We determine the biaxial strain in the (0001) plane at which the mean nearest-neighbour distance of BaO (NiAs type) reaches 2.772 Å to within 0.001 Å, using rigid-ion Morse calculations in LAMMPS 22 Jul 2025. The search is restricted to the discrete settings -1, -0.5, 0, +0.5 and +1 %.

The first calculation, at −0.5 %, gives 2.754 Å. The present value is too low. Because stretching a crystal usually moves its atoms apart, the appropriate next setting is +0.5 %, and this yields 2.766 Å.

The last two runs, joined by a straight line, indicate a setting of about +1.00 %. The nearest available choice is +1 %, returning 2.772 Å. Agreement with 2.772 Å is thus achieved within the tolerance, concluding the search after three runs.

The table below collects every run reported here, in the sequence in which it was performed.

| strain (%) | mean nearest-neighbour distance (Å) |
|---|---|
| −0.5 | 2.754 |
| 0.5 | 2.766 |
| 1 | 2.772 |